Using WC in SIESTA 5.4.2, we look for the biaxial strain in the (001) plane that brings the density of AlIn7As8 (Pmm2) to 5.182 g/cm³, allowing a tolerance of 0.009 g/cm³. No settings other than 0, +1.5, +3 and +4.5 % were considered in the runs.

The search opens with a run at 0 %, which gives 5.301 g/cm³. The current value is too high, and the physics offers a clear guide here: stretching a crystal usually lowers its density. Following this, the search turns to +3 %, where the value is 5.181 g/cm³. The value falls within the tolerance, and the search stops here, having used two runs. An interpolation between the runs places the exact value of 5.182 g/cm³ near +2.97 %.